# Nb3WO8 (P2/m): dependence of the density on strain along [010] under uniaxial stress

Calculations with PBEsol in VASP 6.6.1 were used to find the strain along [010] under uniaxial stress that brings the density of Nb3WO8 (P2/m) to 7.206 g/cm³ within 0.008 g/cm³. The computed settings are restricted to -3, -2, -1 and 0 %.

The search starts at 0 %, with a result of 7.117 g/cm³. The result is too low. The side of the next step is fixed by the fact that stretching a crystal usually lowers its density, and the run at -2 % gave 7.184 g/cm³. A linear estimate based on the last two runs gives about -2.7 %. Of the available settings, -3 % is closest. It yields 7.222 g/cm³. The search ends without a setting within the tolerance. The target of 7.206 g/cm³ falls between the results at -3 % and -2 %, which are neighbours. Of these, -3 % comes closest with 7.222 g/cm³. A linear estimate puts the target at about -2.6 %.